The question is at which thickness of a film with (110) faces the minimum direct gap of CdTe (zinc blende) comes to 2.682 eV to within 0.040 eV. It is answered by calculations with HSE06 in VASP 6.6.1. No relaxation was performed at this stage. The structures had already been relaxed with PBE. The available settings are limited to 4.7, 7, 9.3 and 11.7 Å, and each run uses one of these.

The first run is made at 7 Å and gives 2.208 eV.

Below target, direction unknown. Second run at 9.3 Å: 2.122 eV.

Wrong direction, reversed. Next run at 4.7 Å: 2.692 eV.

With this result inside the tolerance, the search is concluded.

The runs described above are listed below in the order in which they were carried out.

| thickness (Å) | minimum direct gap (eV) |
|---|---|
| 7 | 2.208 |
| 9.3 | 2.122 |
| 4.7 | 2.692 |